## Screening films with (100) faces by ionisation energy

Goal: among 13 films with (100) faces, one with an ionisation energy of 5.966 eV, within 0.090 eV. Candidates run one by one with PBEsol in VASP.

Band gap for each candidate, from earlier calculations:

```
candidate          crystal structure                    film  band gap (eV)
TiCdCu2S4(100)                 I-42m                   5.4 Å            1.3
Cd2Hg3Te3Se2(100)               Imm2                   4.5 Å            1.4
AlGa2AsP2(100)                 I-4m2                   5.9 Å            0.2
In3SbP2(100)                   I-4m2                  10.8 Å            0.5
Sr2TiSnO6(100)                  I4/m                   8.4 Å            2.5
SnPb2S3(100)                    Immm                   8.3 Å            1.0
PaSbAs(100)                        –  9 Å, As at the surface            0.2
SiSn(100)                       Imm2         8.4 Å, H-capped            1.0
Sc3AlIn2N6(100)                 C2/m                  14.3 Å            0.4
YScInN3(100)                    C2/m                   9.8 Å            0.8
Pb4TeSeS2(100)                  C2/m                   7.0 Å            0.4
HfSiO4(100)                   Pmn2_1                   8.9 Å            3.2
Sc2O3(100)                      C2/m                  16.9 Å            3.7
```

Among films with (100) faces, a larger band gap has mostly gone with a higher ionisation energy in earlier results. The choice follows this.

Pb4TeSeS2(100) first: 5.222 eV. That is too low, so the next candidate has a larger band gap: TiCdCu2S4(100), with 1.3 eV. It gives 5.996 eV. This is the crystal sought, found after two runs.